The aim is a band gap of 1.107 eV for GaSe (P6_3/mmc), with a tolerance of 0.030 eV. The required biaxial strain in the (0001) plane is located by a series of HSE06@PBE calculations in GPAW 26.7.0. The calculations were carried out on structures that had already been relaxed with PBE+D3(BJ). The settings considered here are restricted to -1, 0, +1 and +2 %.

Starting at 0 %, the calculation gives 1.596 eV. Since the value is too high and the direction of change is not yet known, a second calculation is carried out at +1 %, yielding 1.333 eV. A straight line through the last two runs reaches the target at about +1.9 %. The nearest available setting, +2 %, gives 1.089 eV. The target is thus reached within the tolerance, and the search was completed after three runs.

For reference, the runs discussed above are collected in the table below in the sequence in which they were carried out.

| strain (%) | band gap (eV) |
|---|---|
| 0 | 1.596 |
| 1 | 1.333 |
| 2 | 1.089 |